For WMoN2 (P-3m1), which strain along [0001] under uniaxial stress gives a uniaxial stress of -2.359 GPa? Within 0.600 GPa is close enough. Calculations with PET-OMat-S in UPET 0.3.1 will tell. Calculations can be run at -1, -0.5, +0.5 and +1 %, and at no other setting.

At +0.5 %, the starting point, the value is 3.574 GPa.

The result so far is too high. Physics gives a guide here: more stretching needs more tensile stress. Following it, we choose -0.5 % and obtain -2.663 GPa.

This meets the target of -2.359 GPa. We stop here.